The strain along [001] under uniaxial stress that brings SrTiO3 (I4/mcm) to a chosen effective electron mass

The effective electron mass of SrTiO3 (I4/mcm) should come to 0.616 mₑ, within 0.005 mₑ. The question is which strain along [001] under uniaxial stress achieves this, and PBEsol calculations in VASP settle it. Runs were possible at a fixed set of values, namely -1.5, 0, +1.5 and +3 %.

At 0 %, the first calculation yields 0.580 mₑ. So far the value is too low. To learn which way to move, we also run at −1.5 %. That gives 0.557 mₑ. Drawing a straight line through the last two results points to about +2.3 %. The closest setting we can use is +3 %. It gives 0.648 mₑ. A linear estimate from the last two runs puts the target near +1.4 %. We run at +1.5 %, the nearest setting. The result is 0.617 mₑ. That counts as a match for 0.616 mₑ. The search stops after four runs.

Here are all the runs, in the order they were carried out.

\begin{tabular}{lr}
\hline
strain (\%) & electron mass (mₑ) \\
\hline
0 & 0.580 \\
-1.5 & 0.557 \\
3 & 0.648 \\
1.5 & 0.617 \\
\hline
\end{tabular}